# TiZnO3 (R-3): setting the birefringence by way of the biaxial strain in the (0001) plane

Using r2SCAN+D3(BJ)-ATM in the unnamed code, we look for the biaxial strain in the (0001) plane that brings the birefringence of TiZnO3 (R-3) to -0.2283, within 0.0030. Now, runs can be done at -1.2, 0, +1.2 and +2.4 %, but not at any other setting.

We start at +1.2 %, which gives -0.2495. That's below the target. Since one run can't tell us the direction, we add a run at +2.4 %, which gives -0.2734. From the last two runs, a straight line suggests about +0.1 %. So 0 % is next, being the nearest we have, and it comes out at -0.2263. That result is within the tolerance, and the search ends.